## A search among crystals of space group R-3m that contain silicon for a target c-axis product of resistivity and mean free path

Calculations with r2SCAN in the unnamed code are used to find, among 11 crystals of space group R-3m that contain silicon, a crystal with a c-axis product of resistivity and mean free path of 11.9 ×10⁻¹⁶ Ω m², within 1.0 ×10⁻¹⁶ Ω m². The candidates are treated one at a time. For each candidate, the volume per atom has been determined in previous calculations, as summarised in the table below.

\begin{tabular}{lr}
\hline
candidate & volume per atom (Å³) \\
\hline
Y2Si & 30.189 \\
ZrTaSi2 & 18.192 \\
TiTaSi2 & 16.633 \\
BaSi2 & 27.482 \\
CaSi2 & 22.413 \\
ZrMoSi2 & 17.374 \\
HfNbSi2 & 17.940 \\
ZrNbSi2 & 18.235 \\
YSi2 & 20.952 \\
TaSiC2 & 9.763 \\
SrSi2 & 24.911 \\
\hline
\end{tabular}

As earlier results for crystals of space group R-3m that contain silicon show, those with a larger volume per atom mostly have a larger c-axis product of resistivity and mean free path as well, and this relationship informs the order in which candidates are examined. For Y2Si, the first crystal considered, the c-axis product of resistivity and mean free path comes out as 26.5 ×10⁻¹⁶ Ω m². Since the result exceeds the target, the next candidate is chosen with a smaller volume per atom. This is SrSi2, with a volume per atom of 24.911 Å³, and its calculation yields 56.6 ×10⁻¹⁶ Ω m². The result for SrSi2 moved away from the target, contrary to the rule of thumb, which shows that the volume per atom is not the only factor. To lower the result, a candidate with a smaller volume per atom is selected, namely TaSiC2 (9.763 Å³). It yields 9.1 ×10⁻¹⁶ Ω m². This value is too low, so a crystal with a larger volume per atom is considered next: ZrMoSi2, whose volume per atom is 17.374 Å³. It gives 36.2 ×10⁻¹⁶ Ω m². The result is above the target, which points to a crystal with a smaller volume per atom. For TiTaSi2, with a volume per atom of 16.633 Å³, the value obtained is 12.5 ×10⁻¹⁶ Ω m². This crystal is therefore the one that was sought, and the search ends after five runs.